## Reaching a chosen mean nearest-neighbour distance in CrMoN2 (P3m1) by adjusting the strain along [1-100] under uniaxial stress

At which strain along [1-100] under uniaxial stress does CrMoN2 (P3m1) attain a mean nearest-neighbour distance of 2.0570 Å, within 0.0003 Å? PET-OMat-S calculations in UPET address this. Runs are available at -3, -2, -1 and 0 % and at no intermediate values.

The first run, at 0 %, gives 2.0642 Å. Physical reasoning sets the next step: stretching a crystal usually moves its atoms apart. As the value is too high, the search continues at -1 % and obtains 2.0579 Å. Further along, at -2 %, the result is 2.0564 Å. For the target of 2.0570 Å, the two neighbouring settings -2 % and -1 % give results on either side, both outside the tolerance. Closest among them is -2 %, with 2.0564 Å. Drawing a straight line between the two results gives about -1.6 %.

Below, the runs appear in the order in which they were made.

| strain (%) | mean nearest-neighbour distance (Å) |
|---|---|
| 0 | 2.0642 |
| -1 | 2.0579 |
| -2 | 2.0564 |